We determine the pressure at which RbInS2 (I-42d) has a lattice parameter c of 7.815 Å. The tolerance is 0.050 Å. Calculations use LDA as implemented in SIESTA 5.4.2. Calculations are available only at 0, 1.5, 3 and 4.5 GPa.

The first run, at 4.5 GPa, gives 7.499 Å.
The current result is too low. It is known that pressure usually shortens the lattice parameters. This points to 3 GPa, which yields 7.682 Å.
A linear estimate places the target near 1.9 GPa. The closest available setting is 1.5 GPa. The run gives 7.927 Å.
The closest result, 7.927 Å, comes from 1.5 GPa. It still lies outside the tolerance. The target of 7.815 Å lies between the results of the neighbouring settings 1.5 GPa and 3 GPa. A linear interpolation between them gives about 2.2 GPa. No setting therefore satisfies the target.